# Screening of films with (001) faces for a given work function

The question is which of 8 films with (001) faces has a work function of 4.05 eV, within 0.03 eV. The work function is calculated for one candidate at a time with BLYP in SIESTA 5.4.2. For each candidate, the mean nearest-neighbour distance has already been calculated. The values are as follows.

```
candidate                          film  mean nearest-neighbour distance (Å)
RuO2(001)        8 Å, Ru at the surface                                 1.90
Ir2Ru3O10(001)   8 Å, Ir at the surface                                 1.92
Nb2Ru3O10(001)   8 Å, Nb at the surface                                 1.90
FeNiCu3(001)    11 Å, Fe at the surface                                 2.48
NiCu4(001)      11 Å, Cu at the surface                                 2.51
NiCu3Ag(001)    11 Å, Ag at the surface                                 2.53
AlNiCu3(001)    11 Å, Al at the surface                                 2.54
Ti2Ru3O10(001)   8 Å, Ti at the surface                                 1.88
```

The choice of the next candidate is guided by earlier results for films with (001) faces, in which a larger mean nearest-neighbour distance is mostly accompanied by a smaller work function.

1. The first crystal taken up is Ti2Ru3O10(001), and its work function is found to be 4.64 eV.
2. To bring the result down, a candidate with a larger mean nearest-neighbour distance is needed. The next calculation is for NiCu4(001), with a mean nearest-neighbour distance of 2.51 Å, and gives 4.05 eV.

This crystal is therefore the one sought, and the search ends here.